### Finding the share of Se replaced by S that gives ThSe3 (P2_1/m) the wanted volume per atom

Goal: a volume per atom of 25.583 Å³ for ThSe3 (P2_1/m), within 0.200 Å³, by tuning the share of Se replaced by S. Calculations: r2SCAN+D3(BJ) in the unnamed plane-wave code. I can only run the calculations at 0, 33.3, 50, 83.3 and 100 %.

Starting at 33.3 %, I get 28.071 Å³. The value is above the target. To find out which way to move, I ran 50 %, which gives 27.520 Å³. Right direction, not far enough. Next is 83.3 %, further on, which gives 26.351 Å³. Closer, but not there yet. Going further in the same direction, 100 % gives 25.593 Å³. Good enough: the result is within tolerance, and I made four runs in total.